### Screening films that contain hafnium for a specified ionisation energy

Out of 10 films that contain hafnium, I looked for one with an ionisation energy of 7.6 eV, within 0.1 eV. Each candidate was calculated in turn using PBE in Quantum ESPRESSO.

The band gap of each candidate is already known from earlier calculations and is listed in the table below.

```
candidate,crystal structure,film,band gap (eV)
Hf2SN2(11-20),P6_3/mmc,7.2 Å,1.855
HfTiC2(10-10),R-3m,3.7 Å,0.424
Sr2HfRuO6(100),I4/m,5.7 Å,0.200
HfGeN2O(010),Cc,12.5 Å,1.696
Ba2HfO4(001),I4/mmm,13.5 Å,2.662
HfTiO4(100),Pmn2_1,3.9 Å,4.270
HfAl2CdO6(11-20),P-3m1,5.1 Å,2.419
ZrHfO4(100),P2_1,5.1 Å,3.484
SrHfCO(11-20),R3m,3.4 Å,0.584
Hf2Sn3O10(110),–,"7 Å, Hf at the surface",1.687
```

The choice of candidates was guided by earlier results for films that contain hafnium, in which a larger band gap is mostly accompanied by a higher ionisation energy.

The calculation for HfTiC2(10-10), the first candidate, gives 3.8 eV. Since the result is too low, I moved to ZrHfO4(100), whose band gap is larger at 3.484 eV, and this gives 7.3 eV. As this is too low, a crystal with a larger band gap was needed, and HfTiO4(100), at 4.270 eV, gives 7.6 eV. This is within the tolerance, so this crystal is the one that was being looked for.